## Locating a crystal with a given bulk modulus among crystals of space group P3m1

We search 15 crystals of space group P3m1 for a bulk modulus of 38.46 GPa, with a tolerance of 6.00 GPa, calculating one candidate at a time with PBE in the unnamed code.

For each candidate the mean nearest-neighbour distance is known from earlier work, and the values are shown below.

| candidate | mean nearest-neighbour distance (Å) |
|---|---|
| Cd2TeS | 2.645 |
| CdSn2Te2Se | 3.053 |
| NbMoN2 | 2.186 |
| ScAl3In2N6 | 1.987 |
| Y2AlGaN4 | 2.018 |
| SiGe4Sn | 2.495 |
| RbTlSnF6 | 2.237 |
| Ga3InAs4 | 2.513 |
| Al2SbP | 2.470 |
| AlIn2AsP2 | 2.499 |
| CaTiSO2 | 2.135 |
| AlBPN | 1.777 |
| Si3Sn2C3 | 1.982 |
| Si5C | 2.139 |
| TiSi5C6 | 1.908 |

For crystals of space group P3m1, previous calculations suggest that as the mean nearest-neighbour distance rises, the bulk modulus tends to fall. We choose the next candidate on that basis.

1. Our first candidate, Si5C, gives 98.09 GPa.
2. This is too high, so the next candidate should have a larger mean nearest-neighbour distance: Al2SbP, with 2.470 Å. It gives 61.18 GPa.
3. A linear estimate from the last two results suggests a mean nearest-neighbour distance of about 2.674 Å. Among those left, Cd2TeS is nearest, with 2.645 Å. Its result is 41.39 GPa.

That matches the target of 38.46 GPa within the tolerance, and the search is complete after three runs.